# Finding the biaxial strain in the (001) plane that gives TiVP4O14 (P1) a chosen band gap

We look for the biaxial strain in the (001) plane at which the band gap of TiVP4O14 (P1) reaches 0.270 eV, within 0.005 eV, using PBE in the unnamed code. Runs can only be done at -2, -1, 0 and +2 %.

We start at 0 % and obtain 0.169 eV. That is too low, and one run does not show which way to go, so a second run follows at +2 %. It gives 0.164 eV. The result moved away from the target. Going the other way, -2 % gives 0.267 eV. Since this falls within the tolerance, no further run is needed.

Below is every run from this study, in chronological order.

```
strain (%),band gap (eV)
0,0.169
2,0.164
-2,0.267
```